# Screening of films that contain germanium for a target ionisation energy

It is to be found which of 15 films that contain germanium reaches an ionisation energy of 7.219 eV to within 0.200 eV. For this, LAK calculations in VASP are run on one candidate at a time. All calculations were performed on structures previously relaxed with PBEsol.

Earlier calculations provide the band gap of every candidate, as shown below.

```
candidate         crystal structure                              film  band gap (eV)
Ge3Sn3S4O8(001)                   –             8 Å, S at the surface            1.0
GeS(11-20)                      R3m                            22.6 Å            0.7
Ge2Sb2Te5(010)                   Cm                             6.0 Å            0.4
GeO2(001)                  P4_12_12                             9.0 Å            2.5
Ge3Se2O4(101)                     –            7 Å, Se at the surface            1.1
MgGe3SnO8(100)                    –           10 Å, Sn at the surface            4.0
SiGeO4(110)                  C222_1                            15.0 Å            5.0
GeSnO4(010)                    Cmmm                            13.1 Å            1.6
Ge3S2O4(101)                      –             7 Å, S at the surface            1.6
SiGe5(100)                     Imm2                   8.0 Å, H-capped            1.7
Ge4H(0001)                        –  13 Å, H-capped, H at the surface            0.8
ZnGeN2(010)                  Pna2_1                            16.0 Å            2.2
Ge2SnO6(001)                   C2/c                             5.3 Å            1.8
InAgGe2O6(11-20)                R-3                            10.4 Å            1.7
Ge3N4(0001)                  P6_3/m                             7.7 Å            1.3
```

For films that contain germanium, it is known from earlier results that a larger band gap mostly goes with a higher ionisation energy. Candidates are chosen with this in mind.

A first calculation was made for Ge3Se2O4(101), giving 5.529 eV.

Since the result was too low, GeO2(001) was chosen next for its larger band gap of 2.5 eV. A value of 8.412 eV was obtained.

Drawing a straight line through the last two results gives a band gap of about 1.9 eV for the target. Among those left, Ge2SnO6(001) (1.8 eV) is nearest, and it yielded 7.130 eV.

Since this crystal meets the target, it is taken as the result of the search, which required three runs.